The question is at which share of In replaced by Al the mean nearest-neighbour distance of GaInSb2 (P3m1) equals 2.6788 Å, to within 0.0020 Å. It is answered by PBEsol calculations carried out in VASP. Runs are available only at the following settings: 0, 33.3, 66.7 and 100 %.

Starting at 100 %, the result is 2.6552 Å. The initial run, at the outermost available setting, gave a value that is too low. One side of the range is left. 33.3 % is tried next and yields 2.6783 Å. This value lies within the tolerance around the target of 2.6788 Å, so the search stops here.